We next determine the pressure that gives SnSiO4 (C2) a band gap of 5.29 eV, within 0.01 eV, through a series of PBE0@PBE calculations in GPAW 26.7.0. The crystal structures had been relaxed with PBE before these calculations. Runs are available at 0, 1.5, 3 and 4.5 GPa and at no other settings.

The first run, at 0 GPa, gives 5.43 eV.

Because the first run was already at a limit of the range and came out too high, the remaining choices all fall on one side. 3 GPa was next in line and produced 5.37 eV.

The direction was right, but the step was too small. A run at 4.5 GPa gives 5.29 eV.

That result lies within the tolerance, and no further runs were needed. The search took three runs in total.